For Si6GeSn (R3m), the pressure was sought at which the density equalled 3.38 g/cm³ to within 0.01 g/cm³. The density was calculated with PET-MAD-S 1.6 using UPET. The calculations were restricted to 0, 1, 2 and 3 GPa, and no other settings were available.

The initial setting was 1 GPa, for which 3.42 g/cm³ was obtained. The current value was too high, and because pressure raises the density, the search turned to the side this implied. At 0 GPa the result was 3.38 g/cm³. As this was within the tolerance, the search stopped at that point.